Which of 8 crystals that contain cadmium has a band gap of 3.753 eV, to within 0.080 eV? To answer this, the band gap is calculated candidate by candidate with mBJ, using VASP 6.6.1. All calculations start from crystal structures that had been relaxed beforehand with r2SCAN.

The following table lists the mean atomic mass of each candidate, which is already known.

| candidate | mean atomic mass (u) |
|---|---|
| TiCd2SnO6 (R3) | 48.7 |
| CsCdAs3O6 (R3) | 51.5 |
| Ca5CdO6 (P2/m) | 34.1 |
| ZnCd2HgS4 (Pc) | 77.4 |
| MgZn2CdO4 (Amm2) | 41.4 |
| Li2CdSnS4 (Pmn2_1) | 46.7 |
| MgZn2CdO4 (Pm) | 41.4 |
| Cd5Se4S (R3m) | 91.0 |

Earlier results for crystals that contain cadmium show that those with a higher mean atomic mass mostly have a smaller band gap, and this guides the choice of the next candidate. The calculation for Cd5Se4S, the first candidate, yields 1.948 eV. This is too low, so the next candidate should have a lower mean atomic mass. We choose CsCdAs3O6, whose mean atomic mass is 51.5 u, and obtain 4.126 eV. Because the last result is too high, we move to ZnCd2HgS4, whose mean atomic mass of 77.4 u is higher. The calculation yields 2.005 eV. With the target set at 3.753 eV, the computed values and the rule behind the search indicate that the crystal sought should have a mean atomic mass somewhere between 51.5 u and 77.4 u. None of the untried candidates lies in that range, so the search ends after three runs. The result that came nearest was 4.126 eV, obtained for CsCdAs3O6.